This protocol describes a search through 14 crystals that contain calcium for a mean nearest-neighbour distance of 2.1505 Å, within 0.0300 Å. The candidates are calculated one by one with MACE at the MACE-MPA-0+D3(BJ) level.

Before the search, the mean atomic mass of each candidate is available. The values are these:

| candidate | structure | mean atomic mass (u) |
|---|---|---|
| Ba2CaTi4PbO12 | Fmm2 | 45.3 |
| CaLi2Nb2O7 | Cmcm | 29.3 |
| CaAgPO4 | Cmcm | 34.7 |
| CaSn3Pb2O9 | P4mm | 63.6 |
| Ca2TiSiO6 | P4/mmm | 25.2 |
| CaLa2MnO6 | R-3 | 46.9 |
| CaZnO2 | R3m | 34.4 |
| Ca2TiSnO6 | R3 | 34.3 |
| K2CaC2O6 | R-3m | 21.7 |
| CaMgO2 | R-3m | 24.1 |
| SrCa3O4 | C2/m | 34.0 |
| Ca3P2O8 | R-3m | 23.9 |
| SrCa2Se3 | P-3m1 | 67.4 |
| BaCaHfTiO6 | F-43m | 50.0 |

Earlier results for crystals that contain calcium show that those with a higher mean atomic mass mostly have a larger mean nearest-neighbour distance. This guides the choice of the next candidate.

The first candidate is CaZnO2. Its mean nearest-neighbour distance comes out as 2.0507 Å.

The value falls short of the target. A candidate with a higher mean atomic mass is CaAgPO4 (34.7 u), and its result is 1.7775 Å.

CaAgPO4 does not follow the rule of thumb: its result lies further from the target. This shows that the mean atomic mass is not all that matters. The search continues. We are below the target and go to a higher mean atomic mass: the calculation for BaCaHfTiO6, with a mean atomic mass of 50.0 u, yields 2.1553 Å.

That meets the target of 2.1505 Å, so the search stops with this crystal.